### The bulk modulus of crystals of three elements: a search for a target value

Out of 8 crystals of three elements, we look for a crystal whose bulk modulus comes to 112.50 GPa, allowing 6.00 GPa. Its bulk modulus is computed candidate by candidate with SevenNet-l3i5 in SevenNet 0.13.0. Each candidate's volume per atom is available from earlier calculations, and the table that follows sets these values side by side.

```
candidate	volume per atom (Å³)
NbCo2Ru (P4/mmm)	13.2
GaCuS2 (P3m1)	19.3
BaHF (half-Heusler)	20.2
Fe2CoNi (I4/mmm)	10.9
NiAg2Sn (Pmm2)	17.1
ScInN2 (P4/mmm)	12.3
HfV2C3 (P-3m1)	10.1
TaAsO (C2/m)	20.2
```

The choice of candidates is guided by what earlier results show for crystals of three elements, namely that those with a larger volume per atom mostly have a lower bulk modulus.

The search begins with GaCuS2, which yields 68.99 GPa.

Being below the target, the result points toward a smaller volume per atom, so we calculate NiAg2Sn (17.1 Å³) and find 109.24 GPa.

With that, the search is over, since this crystal matches the target within the tolerance after two runs.